# Finding the share of Hf replaced by Zr at which HfO2 (Pca2_1) has the desired band gap

For HfO2 (Pca2_1), the share of Hf replaced by Zr is sought at which the band gap equals 4.351 eV to within 0.030 eV. The calculations use PBE in VASP 6.6.1. Calculations are possible at 0, 25, 50, 75 and 100 % and at no other settings.

At 25 %, the first calculation yields 4.068 eV. The value is too low, but a single run does not indicate the direction. A second run at 50 % gives 3.893 eV. Going the other way, to 0 %, gives 4.351 eV. This agrees with the target of 4.351 eV within the tolerance. The search stops.